Among 12 films that contain oxygen, we looked for an electron affinity of 2.65 eV, within 0.20 eV. The electron affinity was computed with LDA in the unnamed code for one candidate at a time.

Earlier calculations provide the band gap for all candidates. The table lists them.

| candidate | crystal structure | film | band gap (eV) |
|---|---|---|---|
| Li2SiO3(110) | Cmc2_1 | 9.2 Å | 4.41 |
| TiO2(001) | rutile | 8.8 Å | 2.49 |
| ZrTi3O8(010) | Cmmm | 9.8 Å | 1.55 |
| ZrSi3O8(100) | Cmmm | 8.9 Å | 1.95 |
| CeO2(100) | I4_1/amd | 8.5 Å | 1.72 |
| MgSiO3(11-20) | R-3 | 9.4 Å | 3.74 |
| NaNbO3(11-20) | R3c | 8.1 Å | 2.87 |
| La2YScO6(010) | Cm | 3.7 Å | 3.13 |
| SiO2(100) | rutile | 8.4 Å | 4.81 |
| Ga2O3(001) | C2/m | 11.2 Å | 1.29 |
| HfO2(100) | P4_2/nmc | 3.5 Å | 3.84 |
| La3LuO6(010) | Cm | 3.8 Å | 2.73 |

For films that contain oxygen, earlier results show that the electron affinity is mostly smaller where the band gap is larger. The search made use of this.

1. For ZrTi3O8(010), the first candidate, the electron affinity is 5.79 eV.
2. The value is too high. The next candidate, HfO2(100), has a larger band gap of 3.84 eV and gives 2.55 eV.

The target is met by HfO2(100), at 2.55 eV.